Density of MgCdTe2 (R3m) as a function of biaxial strain in the (0001) plane

At which biaxial strain in the (0001) plane does the density of MgCdTe2 (R3m) reach 4.646 g/cm³, within 0.009 g/cm³? PET-OMat-S calculations in UPET answer this. The entries for this crystal cover -3, -2, -1 and 0 % and no other settings.

At 0 %, the starting point, the result is 4.592 g/cm³.

The last result is too low. As stretching a crystal usually lowers its density, the next candidate is -1 %, whose run gives 4.646 g/cm³. The result lies within the tolerance, and the search stops here.